Which of 8 crystals of the NiAs type has a lattice parameter c of 7.49 Å, within 0.10 Å? We calculate the lattice parameter c with PBE+D3 in CP2K, one candidate at a time. The table lists the mean atomic mass of each candidate, which we already know.

| candidate | mean atomic mass (u) |
|---|---|
| NaSb | 72.4 |
| BP | 20.9 |
| LaAs | 106.9 |
| SiC | 20.0 |
| LuS | 103.5 |
| InTe | 121.2 |
| CuBi | 136.3 |
| GaN | 41.9 |

For crystals of the NiAs type, earlier results link a higher mean atomic mass to a larger lattice parameter c in most cases. We let this steer the search. The first candidate is SiC. It gives 4.74 Å. We need a higher value, so we choose InTe, with a higher mean atomic mass of 121.2 u. Its result is 7.62 Å. We fit a straight line to the last two results and read off a mean atomic mass of about 116.6 u. Next is LaAs, whose mean atomic mass of 106.9 u is closest. It gives 7.55 Å. So this is the crystal we want. The search takes three runs in total.